### Which of the crystals that contain aluminium has the wanted formation energy

The target is a formation energy of -1.4094 eV/atom, with a tolerance of 0.0500 eV/atom. The candidates are 8 crystals that contain aluminium. The formation energy comes from r2SCAN calculations in the unnamed code, one crystal at a time. The table lists the volume per atom of each candidate, taken from earlier calculations.

| candidate | volume per atom (Å³) |
|---|---|
| ScAl2GaN4 (Pm) | 11.6 |
| AlNiWMo (F-43m) | 14.2 |
| ScZnAlO4 (Imma) | 10.6 |
| BaAlSi (P-6m2) | 27.9 |
| Al3Pt (Cu3Au type) | 14.8 |
| TiAl6Ru3 (Amm2) | 14.1 |
| Al2PN (Pmn2_1) | 14.7 |
| SrAl3Ge3Pb2H3 (R3) | 19.6 |

Among crystals that contain aluminium, those with a larger volume per atom mostly have a higher formation energy. The search uses this as a guide.

First candidate: ScZnAlO4, with a formation energy of -2.9933 eV/atom.

The result is below the target. The next candidate should have a larger volume per atom. SrAl3Ge3Pb2H3, at 19.6 Å³, gives -0.1087 eV/atom.

By a straight line through the last two results, the target lies at a volume per atom of about 15.5 Å³. Among those not yet calculated, Al3Pt is closest, with 14.8 Å³. Its result is -0.5013 eV/atom.

This is too high. A crystal with a smaller volume per atom is next: ScAl2GaN4, with 11.6 Å³. It gives -1.3831 eV/atom.

The search ends with this crystal, after four runs. Its result is within the tolerance.